We want the pressure at which Cu3Pt (Cu3Au type) has a density of 12.775 g/cm³, to within 0.030 g/cm³, and we find it with MEAM calculations in LAMMPS. The possible settings are 0, 2.5, 5 and 7.5 GPa. Runs at other values are not an option.

At 0 GPa, the first calculation comes out at 12.591 g/cm³. The value so far is too low. Since pressure raises the density, the next setting to try is 2.5 GPa, which gives 12.784 g/cm³.

This is close enough to the target of 12.775 g/cm³, and the search stops. If we interpolate between the runs, exactly 12.775 g/cm³ falls at about 2.38 GPa.